# Choice of a crystal with a prescribed Debye temperature from crystals that contain gallium

The question here is which of 12 crystals that contain gallium has a Debye temperature of 452.2 K, within 20.0 K. I calculated the Debye temperature for one candidate at a time with PBEsol in the unnamed plane-wave code. The mean nearest-neighbour distance of each candidate is known from earlier calculations and is listed in the following table.

```
candidate    structure  mean nearest-neighbour distance (Å)
Ga2InSb3         I-4m2                                2.685
Al3GaIn2N6          P1                                1.941
LaScAlGaO6          R3                                1.981
AlGa2Ag3Se6         C2                                2.469
AlGaAsP             Pm                                2.384
YGaN2           P4/mmm                                2.305
Na2GaInS4          I-4                                2.424
GaAlAs2            R3m                                2.453
Ga2Ni9Ge         P-3m1                                2.489
GaInO3             R3c                                1.978
Sc2GaN3         P4/mmm                                2.169
YTiGa           P4/nmm                                2.816
```

In earlier results for crystals that contain gallium, those with a larger mean nearest-neighbour distance mostly had a lower Debye temperature. I relied on this when choosing the next candidate.

1. A first calculation for LaScAlGaO6 gave 592.1 K.
2. To bring the value down, I chose Sc2GaN3, whose mean nearest-neighbour distance is larger at 2.169 Å. Its result was 797.3 K.
3. With Sc2GaN3, the value moved away from the target instead of toward it, so the mean nearest-neighbour distance cannot be the only factor. To bring the value down, I chose Ga2InSb3, whose mean nearest-neighbour distance is larger at 2.685 Å. Its result was 227.5 K.
4. I estimated the required mean nearest-neighbour distance at about 2.482 Å with a straight line through the last two points. Ga2Ni9Ge, at 2.489 Å, was the closest match left and gave 462.7 K.

This crystal is the one that was sought, and the search ended after four runs.